At which strain along [110] under uniaxial stress does the minimum direct gap of InBN2 (P-4m2) come to 1.401 eV, within 0.005 eV? We answer this with calculations using G0W0@PBE in VASP. We first relax all structures with PBE and then run the calculations on them. We restrict the calculations to the settings 0, +0.5, +1 and +1.5 %, since the setup admits no others.

We start at 0 % and obtain 1.428 eV. The value from the first run is too high. That run used an extreme setting, so the search moves to the one side left open and tries +1 %. The result is 1.403 eV. With this result inside the tolerance around the target of 1.401 eV, the search concludes after two runs.